The search concerns 13 crystals of two elements, of which one with a minimum optical phonon frequency of 24 cm⁻¹ (within 4 cm⁻¹) is wanted. Each minimum optical phonon frequency is calculated separately with PET-MAD-S 1.6 in UPET.

The bulk modulus of each candidate is known from earlier calculations and is listed below.

```
candidate     structure  bulk modulus (GPa)
HfO2           P4_2/mnm                 223
Al3Te4            Fd-3m                  53
HfTi8              Amm2                 104
Hf6Ta            I4/mmm                  85
Ge3N4            P6_3/m                 191
SiGe             P6_3mc                  78
Si5Pb3             P3m1                  37
TaW3               Ama2                 227
GePb3             P-4m2                  37
Zr5Bi4         P6_3/mcm                  93
Al2Cu      antifluorite                 101
Si3P4              P31c                  66
Ta3W5             Im-3m                 197
```

For crystals of two elements, a higher bulk modulus has mostly been found together with a higher minimum optical phonon frequency. The next candidate is chosen on this basis.

1. The search starts with Hf6Ta, giving 48 cm⁻¹.
2. This is too high, so a crystal with a lower bulk modulus is taken next: Si3P4, with 66 GPa. It gives 62 cm⁻¹.
3. Against the rule of thumb, the result for Si3P4 lies further from the target, so other factors besides the bulk modulus must play a role. The search continues. As the value is too high, Si5Pb3 is calculated next, its bulk modulus being lower at 37 GPa. The result is 24 cm⁻¹.

This crystal is therefore the one sought, and the search is ended.